The question was at which biaxial strain in the (10-10) plane the strain normal to the plane of AlN (wurtzite) would come to 0.46 %, with a tolerance of 0.06 %. Calculations with PBE in VASP 6.6.1 were used to answer it. Only the settings -1, -0.5, +0.5 and +1 % were accessible to the calculations.

We started at +1 %, which gave −0.59 %. The value at that point was too low. Since a crystal that is stretched in a plane usually gets thinner across it, the next run used −0.5 %, which gave 0.30 %. The last two runs, joined by a straight line, pointed to about −0.77 %. The next run was therefore made at −1 %, the nearest available setting, and gave 0.61 %. The search ended without a match. Between −1 % and −0.5 %, which are neighbours among the available settings, the result crossed 0.46 %, yet neither value was close enough. Of the two, −1 % was closer with 0.61 %. Interpolating linearly gave an estimate of about −0.76 %.